# Which biaxial strain in the (001) plane gives the target volume per atom for Zn5TeSe3S (Imm2)

I searched for the biaxial strain in the (001) plane that gave Zn5TeSe3S (Imm2) a volume per atom of 23.16 Å³ within 0.04 Å³, calculating each setting with Stillinger-Weber in LAMMPS 22 Jul 2025. Only the settings -1.5, 0, +1.5 and +3 % were available for runs, so I could not check anything in between.

The starting point was +1.5 %, and the run there gave 23.75 Å³. The result so far was too high, and stretching a crystal usually gives it more volume. That pointed to 0 % as the next setting, which gave 23.45 Å³. The last two runs, joined by a straight line, pointed to about -1.4 %. The closest setting I could use was -1.5 %, and it gave 23.15 Å³. The result was within the tolerance, which ended the search after three runs.

The runs described above, in the order they were made, were as follows:

| strain (%) | volume per atom (Å³) |
|---|---|
| 1.5 | 23.75 |
| 0 | 23.45 |
| -1.5 | 23.15 |